This record follows a search through 13 crystals that contain tungsten for an electron mean free path at 300 K of 5.9 nm, within 0.8 nm. Each candidate is calculated in turn with PBEsol, using the unnamed code. Earlier calculations provide the Fermi velocity for all candidates. They are collected here.

```
candidate        mean Fermi velocity (×10⁵ m/s)
TaW3 (P4/mmm)                               7.7
NbWCN (P3m1)                                3.9
CuW (P4/mmm)                                5.0
TaWC (P3m1)                                 6.7
TaWC2 (Pmm2)                                3.7
TiW3 (Cmmm)                                 4.7
Nb2W (I4/mmm)                               5.4
VWN2 (P-6m2)                                4.5
TaW3 (Cmmm)                                 7.5
WMo (Cmmm)                                  7.8
PtIrWMo (Pmm2)                              5.3
TaNbRuW (F-43m)                             3.3
WMoN (R3m)                                  4.1
```

The choice is guided by what earlier results show for crystals that contain tungsten: where the Fermi velocity is higher, the electron mean free path at 300 K is mostly longer as well.

For the first candidate, WMo, the electron mean free path at 300 K comes out as 15.0 nm. The result lies above the target, so the search moves to a lower Fermi velocity. Nb2W, at 5.4 ×10⁵ m/s, gives 7.3 nm. A straight line through the last two results puts the target at a Fermi velocity of about 5.0 ×10⁵ m/s. Of the remaining candidates, CuW comes nearest (5.0 ×10⁵ m/s), and it gives 5.7 nm. This is the crystal we were looking for, and the search ends here.